This section finds the share of P replaced by As giving CaAgP (P-62m) a density of 5.45 g/cm³, within 0.04 g/cm³, using PBEsol calculations in the unnamed code. No runs are provided outside the set 0, 33.3, 66.7 and 100 %.

Starting value: 5.99 g/cm³ at 100 %. Result of the first run, at an extreme setting: too high. Settings on one side are therefore excluded, and 33.3 % is run next. It gives 5.46 g/cm³. That lies within the tolerance, so no further runs are made.